This section looks for a minimum direct gap of 1.681 eV among 10 crystals of space group P4/nmm, with a tolerance of 0.030 eV. Calculations use HSE06 in VASP and are done one by one. Before these calculations, all structures had been relaxed with r2SCAN. The candidates and their known mean atomic mass are listed here.

| candidate | mean atomic mass (u) |
|---|---|
| KMnBi | 101.01 |
| KLaHfO4 | 60.07 |
| RbMgSb | 77.18 |
| NaMnBi | 95.64 |
| NaCdSb | 85.72 |
| CsMnBi | 132.28 |
| MgCuP | 39.61 |
| ZrSO | 46.43 |
| RbMnBi | 116.46 |
| CuBiSeO | 91.87 |

Among crystals of space group P4/nmm, earlier results link a higher mean atomic mass to a smaller minimum direct gap in most cases. We use this to choose. KMnBi is calculated first. The minimum direct gap is 1.177 eV. Too low. Next is CuBiSeO, whose mean atomic mass is lower at 91.87 u. The result is 1.199 eV. To bring the value up, a crystal with a lower mean atomic mass is chosen. This is NaCdSb (85.72 u), which gives 0.829 eV. For NaCdSb, the value moved the wrong way. The mean atomic mass is therefore not the only factor. The search goes on. To bring the value up, a crystal with a lower mean atomic mass is chosen. This is KLaHfO4 (60.07 u), which gives 5.124 eV. The linear estimate for the mean atomic mass is about 80.63 u. RbMgSb comes closest among the remaining candidates, at 77.18 u. Result: 1.691 eV. This meets the target of 1.681 eV. The search ends here.